Among 10 crystals of space group P-3m1 that contain nitrogen, we look for one whose density is 5.57 g/cm³, to within 0.30 g/cm³. Each candidate is calculated in turn with PBEsol, using VASP. The mean atomic mass is already known for all candidates. It is listed in the following table.

| candidate | mean atomic mass (u) |
|---|---|
| ZrRu5N6 | 56.7 |
| Sc2BN3 | 23.8 |
| HfW2N3 | 98.0 |
| Hf2VN3 | 75.0 |
| TiTa2CN2 | 75.0 |
| Al2Mo4CN | 58.0 |
| MnCu2N2 | 42.0 |
| LaSc2N3 | 45.1 |
| Sc5NiN6 | 30.6 |
| ZrWN2 | 75.8 |

For crystals of space group P-3m1 that contain nitrogen, previous results indicate that the mean atomic mass and the density tend to rise together, those with a higher mean atomic mass mostly having a higher density. We use this to pick candidates. For Al2Mo4CN, the first candidate, the calculation gives a density of 7.46 g/cm³. To bring the value down, we move to a lower mean atomic mass and take LaSc2N3, at 45.1 u. The calculation gives 5.66 g/cm³. Its result lies within the tolerance of the target, so this is the crystal sought, found after two runs.